Here we search 11 crystals that contain arsenic for a minimum direct gap of 2.397 eV within 0.050 eV. We run r2SCAN calculations in VASP 6.6.1, one candidate after the other. From earlier calculations we already know the mean nearest-neighbour distance of every candidate. These values are collected in the following table.

\begin{tabular}{lr}
\hline
candidate & mean nearest-neighbour distance (Å) \\
\hline
Na3AsSe4 (I-43m) & 2.5890 \\
Al4SbAs3 (P3m1) & 2.4865 \\
In8As5P3 (Amm2) & 2.5921 \\
Ga3As2P (Cmc2\_1) & 2.3898 \\
B5As2P3 (C2) & 1.9813 \\
Al2InSbAs2 (I-4m2) & 2.5465 \\
B5Sb2AsP2 (R3m) & 2.0365 \\
CaBe2As2 (P-3m1) & 2.4516 \\
In3BAs2P2 (Pmm2) & 2.3231 \\
GaAs (R-3m) & 2.4553 \\
LaAl2AsO6 (R32) & 1.9698 \\
\hline
\end{tabular}

Among crystals that contain arsenic, a larger mean nearest-neighbour distance has mostly gone with a smaller minimum direct gap in earlier results. This tells us where to look first.

We start with Na3AsSe4. Its minimum direct gap is 0.923 eV. The result is below the target, so the next candidate should have a smaller mean nearest-neighbour distance. We take B5As2P3, whose mean nearest-neighbour distance is 1.9813 Å, and get 2.388 eV. This crystal meets the target of 2.397 eV within the tolerance, so it is the one we were looking for. The search took two runs.